Our target is a minimum direct gap of 0.579 eV for As2Se3 (C2/m), within 0.006 eV. We vary the strain along [010] under uniaxial stress and calculate each setting with rev-vdW-DF2 in Quantum ESPRESSO. At present the workflow accepts just the settings -2, -1, 0, +1 and +2 %.

We start at +1 % and get 0.540 eV. This is too low, and one run does not show which way to go, so we make a second run at +2 %. It gives 0.512 eV. A linear estimate from the last two runs puts the target near -0.4 %. We run the nearest available setting, 0 %, and get 0.579 eV. The result matches 0.579 eV within the tolerance, and the search stops after three runs.

For reference, the table below gives each run described so far, in the order of execution.

```
strain (%)  minimum direct gap (eV)
1                             0.540
2                             0.512
0                             0.579
```